Calculations at the HSE06@PBE level in GPAW are used here to find, one by one, which of 14 films with (100) faces that contain oxygen has an ionisation energy of 9.510 eV, within 0.200 eV. As input, the calculations used structures previously relaxed with r2SCAN. Listed here is band gap for the candidates, as found in earlier calculations.

<table>
<tr><th>candidate</th><th>crystal structure</th><th>film</th><th>band gap (eV)</th></tr>
<tr><td>Sr2MgWO6(100)</td><td>I4/m</td><td>8.2 Å</td><td>3.71</td></tr>
<tr><td>BSbO4(100)</td><td>I-4</td><td>4.8 Å</td><td>5.38</td></tr>
<tr><td>HfO2(100)</td><td>P4_2/nmc</td><td>5.3 Å</td><td>4.25</td></tr>
<tr><td>ZnO(100)</td><td>P4_2/mnm</td><td>11.0 Å</td><td>2.76</td></tr>
<tr><td>Li2GeO3(100)</td><td>Cmc2_1</td><td>14.5 Å</td><td>5.65</td></tr>
<tr><td>CsRbO2(100)</td><td>Imm2</td><td>8.4 Å</td><td>2.35</td></tr>
<tr><td>CaSO4(100)</td><td>Cmcm</td><td>7.0 Å</td><td>7.47</td></tr>
<tr><td>Mg4Zn3O7(100)</td><td>C2/m</td><td>9.5 Å</td><td>3.33</td></tr>
<tr><td>SiO2(100)</td><td>rutile</td><td>12.6 Å</td><td>6.74</td></tr>
<tr><td>SnO2(100)</td><td>rutile</td><td>12.1 Å</td><td>2.99</td></tr>
<tr><td>PbHBrO(100)</td><td>Pnma</td><td>7.3 Å</td><td>3.88</td></tr>
<tr><td>CO2(100)</td><td>P4_12_12</td><td>6.0 Å</td><td>6.87</td></tr>
<tr><td>Na2TeO3(100)</td><td>Pma2</td><td>21.2 Å</td><td>3.70</td></tr>
<tr><td>TaAlO4(100)</td><td>C2/m</td><td>11.6 Å</td><td>5.90</td></tr>
</table>

Earlier results for films with (100) faces that contain oxygen show that those with a larger band gap mostly have a higher ionisation energy. This guides the choice among the candidates.

A first calculation on BSbO4(100) yields 7.500 eV.

The value lies below the target. A candidate with a larger band gap is needed. CO2(100), at 6.87 eV, gives 9.614 eV.

The search is complete after two runs, since this crystal meets the target.